Search of crystals of space group R3m for a given heat capacity at 300 K

The 12 crystals of space group R3m are searched for a heat capacity at 300 K of 21.3 J/(K·mol of atoms), within 0.2 J/(K·mol of atoms), by calculating one candidate at a time with PBEsol in VASP.

The table lists the volume per atom of each candidate, as obtained in earlier calculations.

| candidate | volume per atom (Å³) |
|---|---|
| Al2PN | 15.0 |
| ZnBeS2 | 16.7 |
| GeSnSeS | 22.8 |
| MgZnO2 | 11.9 |
| KBrO3 | 16.6 |
| ZnHgSe2 | 25.6 |
| SnTe | 31.1 |
| AlInP2 | 22.8 |
| ZnCdSe2 | 25.2 |
| AlBP2 | 15.8 |
| AlBSbN | 14.4 |
| CdZnS2 | 21.9 |

For crystals of space group R3m, earlier results link a larger volume per atom mostly to a higher heat capacity at 300 K. The search uses this to choose candidates. First candidate: MgZnO2, giving 19.2 J/(K·mol of atoms). The result is too low, so ZnBeS2 follows, with a larger volume per atom of 16.7 Å³. It yields 20.7 J/(K·mol of atoms). Too low, hence a larger volume per atom. CdZnS2, at 21.9 Å³, gives 22.9 J/(K·mol of atoms). Search ended without a match after three runs. From the results and the search rule, the wanted crystal should have a volume per atom between 16.7 Å³ and 21.9 Å³, but no untried candidate falls in that range. Closest result: ZnBeS2, at 20.7 J/(K·mol of atoms).